## Matching a wanted Young's modulus within crystals of space group P-6m2

We search 13 crystals of space group P-6m2 for a Young's modulus of 130 GPa, within 20 GPa. Each candidate is calculated in turn with PET-OMat-S in UPET 0.3.1. The mean nearest-neighbour distance of each candidate is known from earlier calculations. The values are listed below.

```
candidate   mean nearest-neighbour distance (Å)
InCu2Sb                                  2.6136
Ca2SbBr                                  3.0671
CoNi4Pd5                                 2.6258
TiW2CN2                                  2.1709
ZrVCo6Ge5                                2.4677
TiVMo2N4                                 2.1269
Cr3Ge2                                   2.3590
Sc7V                                     3.0783
In2NiSnO6                                2.0428
Sr2AgAuP2                                2.7929
Li2VZnO4                                 1.9287
MgCd3                                    3.0831
La2AlGaNi8                               2.5261
```

For crystals of space group P-6m2, a larger mean nearest-neighbour distance mostly goes with a lower Young's modulus. The search uses this trend to pick candidates. We start with TiVMo2N4. The calculated Young's modulus is 496 GPa. This is too high. So a crystal with a larger mean nearest-neighbour distance is next: Ca2SbBr, with a mean nearest-neighbour distance of 3.0671 Å. It gives 27 GPa. From the last two results, a linear estimate gives a mean nearest-neighbour distance of about 2.8606 Å. Among the remaining crystals, Sr2AgAuP2 is nearest, at 2.7929 Å. The calculation gives 87 GPa. By a straight line through the last two results, the target needs a mean nearest-neighbour distance of about 2.5964 Å. We pick InCu2Sb, whose mean nearest-neighbour distance of 2.6136 Å is closest. It gives 81 GPa. The calculation for InCu2Sb moved away from the target. So the rule based on the mean nearest-neighbour distance does not always hold. The search proceeds. Since the result is too low, La2AlGaNi8 comes next. Its mean nearest-neighbour distance of 2.5261 Å is smaller. The calculation gives 140 GPa. The crystal matches the target within the tolerance. The search ends.